Among 11 crystals that contain lead, we look for one whose Young's modulus is 38 GPa, give or take 5 GPa, using SevenNet-l3i5 in SevenNet to calculate one candidate after another.

The table shows the formation energy for every candidate, taken from earlier calculations.

```
candidate      structure  formation energy (eV/atom)
GePb2C             P-4m2                        0.96
HfSnPb4Sb2O13         Cm                       −1.72
La2ZrPbO6            R-3                       −2.87
ZrSnPb2O6            R3m                       −1.92
YTaPb2S6            C2/m                       −1.00
SiSnPb2O8             P2                       −1.39
Ba2ZrPbO6          Fm-3m                       −2.47
Ba3Nb2PbO9         P-3m1                       −2.56
MgCdPb2As4           I-4                       −0.07
PbGeO3               R3c                       −1.31
Ni3PtSi2Pb2           Pm                       −0.29
```

The search is guided by earlier results for crystals that contain lead, in which a higher formation energy usually came with a lower Young's modulus.

The first candidate is SiSnPb2O8, with a Young's modulus of 144 GPa.

Since the result is too high, the search turns to GePb2C, whose formation energy is higher at 0.96 eV/atom. Its result is 37 GPa.

That is close enough to the target to end the search, after two runs, with this crystal.